Using PW91 in GPAW, I calculated the band gap for one candidate at a time, to find which of 9 crystals that contain magnesium reaches 2.12 eV within 0.10 eV. Before these calculations, the structures were relaxed with PBEsol. The table below lists the mean atomic mass of each candidate, which was known beforehand:

| candidate | structure | mean atomic mass (u) |
|---|---|---|
| NaMgHCl2 | P2/m | 23.8 |
| Mg3Ti2O7 | Cmc2_1 | 23.4 |
| MgZrAl2O6 | Imm2 | 26.5 |
| MgO | zinc blende | 20.2 |
| Mg5Zn5Au2 | Pm | 70.2 |
| MgF2 | P4_2/mnm | 20.8 |
| MgZnO2 | R-3m | 30.4 |
| MgZnHgS3 | P3m1 | 64.4 |
| Mg2SiGeN4 | P2_1 | 25.7 |

For crystals that contain magnesium, earlier results indicate that the band gap is mostly smaller where the mean atomic mass is higher. The choice of candidates followed this.

The first calculation, for MgZrAl2O6, gave 3.62 eV. That is too high, so I took a crystal with a higher mean atomic mass next: MgZnHgS3, with a mean atomic mass of 64.4 u. It gave 0.92 eV. As the value was too low, I moved to MgZnO2, whose mean atomic mass of 30.4 u is lower. It gave 2.70 eV. I regret that the search ended without finding a crystal that meets the requirement. By the rule that guided it and by the results obtained, the mean atomic mass of the wanted crystal should fall between 30.4 u and 64.4 u. No untried candidate lies in that interval. Of all the crystals computed, MgZnO2 came closest, with 2.70 eV.